This section follows a search for the share of P replaced by As at which the density of LiZnP (half-Heusler) equals 4.810 g/cm³ within 0.050 g/cm³, using PBEsol in VASP. Runs exist for 0, 25, 50, 75 and 100 % and for no other settings, so the question has to be answered on this grid.

Our first run is at 75 %. It gives 4.569 g/cm³.

We are below the target, and with only one run the way forward is not clear. At 25 % the value is 4.044 g/cm³.

A linear estimate based on the last two runs places the target at roughly 98 %. At 100 %, the closest setting we can use, the result is 4.806 g/cm³.

This result is close enough to the target of 4.810 g/cm³, and the search stops after three runs.